At which strain along [1-100] under uniaxial stress does the mean nearest-neighbour distance of La2CrFeO6 (R-3) reach 2.0318 Å, within 0.0002 Å? Calculations with PBEsol in VASP should answer this. Calculations can be done at -3, -1.5, 0, +1.5 and +3 % and at no other setting.

A first run at +1.5 % comes out at 2.0323 Å. We are too high at the moment. Since stretching a crystal usually moves its atoms apart, -1.5 % is the sensible next step. It comes out at 2.0276 Å.

Now the target is bracketed by -1.5 % and +1.5 %. A run at 0 % gives 2.0319 Å. Good enough. The search is finished. An interpolation between the runs suggests that 2.0318 Å is hit exactly at about -0.03 %.